We search 11 crystals of four elements for one with a formation energy of -2.2365 eV/atom (to within 0.1000 eV/atom), calculating candidates one by one with vdW-DF in SIESTA. From earlier calculations, the candidates have the following values of mean nearest-neighbour distance.

```
candidate   structure  mean nearest-neighbour distance (Å)
Ag2Au2TeSe       Amm2                                 2.69
Li8Ge2SO7          Pm                                 1.93
Ti2CoCu3W2       I4mm                                 2.58
Ti2NiCu3W2       I4mm                                 2.62
NaLi2Ag2F5       Imm2                                 2.24
ZrHfSn2O8        P222                                 2.08
ZnHg3Se2S2       P3m1                                 2.58
Li2VMn3O8        C2/m                                 1.93
Zr2HfTiSe8       Amm2                                 2.61
Sr2TiRuO6        I4/m                                 2.13
Zr2HfSnO8       P-42m                                 2.10
```

In earlier results for crystals of four elements, candidates with a larger mean nearest-neighbour distance were mostly those with a higher formation energy. This informs which one we try next. Starting with Ti2CoCu3W2, we obtain a formation energy of 0.0727 eV/atom. To bring the value down, the search moves to a smaller mean nearest-neighbour distance and takes Zr2HfSnO8 (2.10 Å), which gives -3.0880 eV/atom. The last two results point, on a straight line, to a mean nearest-neighbour distance of about 2.23 Å. The nearest remaining crystal is NaLi2Ag2F5, with 2.24 Å, giving -2.3037 eV/atom. This crystal fits the search, and no further candidates need to be checked.